Problem: at which pressure does the band gap of AlN (rock salt) reach 4.74 eV, within 0.01 eV? I answer this with PBEsol calculations in FLEUR MaX-R8.1. Runs are only possible at 0, 1.5, 3 and 6 GPa.

At 0 GPa I obtain 4.54 eV.
Starting from the extreme setting gave a value that is too low, so I move inward to 3 GPa. The result is 4.65 eV.
A straight line through the last two runs reaches the target at about 5.5 GPa. The nearest available setting is 6 GPa, which gives 4.75 eV.
This satisfies the tolerance, so no further run is needed.

For reference, here are all the runs described above, in the order they were carried out.

| pressure (GPa) | band gap (eV) |
|---|---|
| 0 | 4.54 |
| 3 | 4.65 |
| 6 | 4.75 |